Screening of crystals of three elements for a given band gap

The question is which of 11 crystals of three elements has a band gap of 0.77 eV, within 0.10 eV. The band gap is calculated for one candidate at a time with HSE06 in VASP. Structural relaxation had been performed separately, with r2SCAN, before the values reported here were computed. Values of mean atomic mass, already available for each candidate, are as follows.

```
candidate,structure,mean atomic mass (u)
TiSi3O8,Immm,21.68
MnSiO3,R-3,26.20
SrPt2O6,P-31m,63.75
ZnCdO2,Cmmm,52.45
Cd3PbTe4,Pm-3m,131.85
GaIn5N6,P-6m2,60.66
BaTiF6,P2/m,37.40
Ga2PN,Pmn2_1,46.11
LaAlO3,P3m1,42.78
Ga2TeS,Fmmm,74.78
HfNiGe,half-Heusler,103.27
```

Earlier results for crystals of three elements show that those with a higher mean atomic mass mostly have a smaller band gap. This guides the choice of candidates.

1. Beginning with ZnCdO2, the calculation yields a band gap of 1.57 eV.
2. Because the result lies above the target, the choice falls on a crystal with a higher mean atomic mass, namely SrPt2O6 (63.75 u). The calculated value is 0.00 eV.
3. A straight line through the last two results puts the target at a mean atomic mass of about 58.21 u. Of the remaining candidates, GaIn5N6 comes closest (60.66 u), and it gives 0.74 eV.

The crystal thus meets the target of 0.77 eV, and the search concludes.